### Finding the biaxial strain in the (001) plane at which Fe6SiGe (P4/mmm) reaches a target density

We sought the biaxial strain in the (001) plane at which the density of Fe6SiGe (P4/mmm) reaches 8.009 g/cm³, within 0.002 g/cm³, using PBEsol calculations in VASP. Within this study, runs can be made at -2, -1, 0, +1 and +2 % and at no other setting.

We started at 0 %, which gives 8.041 g/cm³. At this stage the result was too high. It is known that stretching a crystal usually lowers its density, so +2 % was chosen next, giving 8.010 g/cm³. The result agrees with the target of 8.009 g/cm³ within the tolerance, so the search stopped here.